### Sb4Te3Se3 (C2/m): adjusting the biaxial strain in the (001) plane to set the in-plane stress

To find the biaxial strain in the (001) plane at which Sb4Te3Se3 (C2/m) has an in-plane stress of 0.74 GPa (within 0.10 GPa), I ran PET-OMAD-S calculations in UPET. Runs are restricted to the following settings: -2, -1, +1 and +2 %.

At -2 %, the first calculation gives -1.18 GPa. So far the value is too low. The next setting follows from the fact that more stretching needs more tensile stress, which points to -1 %. Its result is -0.52 GPa.

A straight line through the last two runs reaches the target at about +0.9 %. The nearest available setting is +1 %, which gives 0.53 GPa. That moved toward the target without reaching it, so the next run is at +2 %. It gives 1.03 GPa. Settings +1 % and +2 % are neighbours, and their results enclose 0.74 GPa. Neither is close enough. The nearest result is 0.53 GPa, from +1 %. Drawing a straight line between the two, the target would be reached near +1.4 %.